This search covers 10 crystals of space group Pm. The goal is a formation energy of -0.688 eV/atom, within 0.050 eV/atom. Candidates are calculated one at a time with PBEsol in SIESTA. The table below lists the volume per atom of each candidate from earlier calculations.

```
candidate,volume per atom (Å³)
Ti2WSiO8,9.9
CoNi3Si3Ge,12.1
Si2GeSn3N8,13.5
Zn3CdO4,12.8
ZrTi2PtSi4,15.3
Si3Ge3Sn2,24.8
TaCo3Ni3Mo,11.5
Al2B2PN3,9.7
Ti2CoNiPd2Si2,13.3
CdFeSb2S2,20.4
```

Earlier data on crystals of space group Pm help here. In these, the formation energy is mostly higher where the volume per atom is larger. This tells us which candidate to try.

The first calculation is for Zn3CdO4. It gives -1.416 eV/atom. This is too low. So we pick a crystal with a larger volume per atom: ZrTi2PtSi4, with 15.3 Å³. It gives -0.688 eV/atom. The result is close enough to the target. This crystal is the answer.